For InS (P6_3/mmc), the number of layers giving an ionisation energy of 5.996 eV (within 0.020 eV) is determined by PBE+D3(BJ) calculations in Quantum ESPRESSO 7.5. Only the settings 1, 2, 3 and 4 layers are accessible to the calculations.

A first run at 4 layers gives 5.918 eV.

With the value of the first run too low at the extreme setting, the search can proceed in one direction only. It continues with 3 layers, giving 5.989 eV. This satisfies the target within tolerance, and the search ends.